Selecting from crystals that contain indium by volume per atom

We look for a crystal among 10 crystals that contain indium whose volume per atom is 15.81 Å³, to within 0.80 Å³. Each candidate is calculated in turn with PBE, using CP2K.

Known values of the mean atomic mass for the candidates are collected in this table.

```
candidate                  mean atomic mass (u)
InB5As6 (Pm)                               51.5
AlInO3 (R3c)                               38.0
InAuTeS (R3m)                             117.9
TiInO3 (cubic perovskite)                  42.1
In2B3As4N (R3m)                            57.6
Al3In2As4N (R3m)                           62.4
LiTaNbInN4 (I-4m2)                         56.5
InCuTe2 (I-42d)                           108.4
K2InAuBr6 (Fm-3m)                          86.9
NaInO2 (R-3m)                              42.5
```

For crystals that contain indium, previous results indicate that the volume per atom is mostly larger where the mean atomic mass is higher. This trend is used to choose candidates.

Starting with NaInO2, we obtain a volume per atom of 13.10 Å³.

To bring the value up, we go to a higher mean atomic mass. The candidate InB5As6, at 51.5 u, gives 16.28 Å³.

This is the crystal that was looked for, so the search ends here.